I looked for a crystal with a maximum zone-centre phonon frequency without LO shift of 672.4 cm⁻¹, within 20.0 cm⁻¹, among 14 crystals that contain hafnium, working through them one at a time with PET-OMat-S in UPET.

Each candidate's mean nearest-neighbour distance was already available from earlier calculations, and the table below lists them.

```
candidate     structure  mean nearest-neighbour distance (Å)
HfPt2SnS8          C2/m                                2.444
HfSiGe4N8          C2/m                                1.936
Hf2SiGeSe2        P-4m2                                2.713
Hf2NCl            P-6m2                                2.424
Hf2MoSiN4          P4mm                                2.099
HfZn2       cubic Laves                                2.747
Hf3GeSnC3          P3m1                                2.221
HfTiSe4            Cmmm                                2.567
HfTaO4          P-42_1m                                2.046
Hf4Sb4C          I4/mmm                                2.655
ZrHf2MoN4          P4mm                                2.187
ZrHf            WC type                                3.160
Hf2MoN3            Immm                                2.215
Hf3Mo2N5           R-3m                                2.208
```

In earlier results for crystals that contain hafnium, the ones with a larger mean nearest-neighbour distance mostly have a lower maximum zone-centre phonon frequency without LO shift, so I picked candidates with that in mind. For ZrHf, the first one I calculated, the result was 117.3 cm⁻¹. This was too low, which called for a smaller mean nearest-neighbour distance. I chose Hf3GeSnC3 at 2.221 Å, and the result was 676.5 cm⁻¹. This is therefore the crystal the search was meant to find, reached after two runs.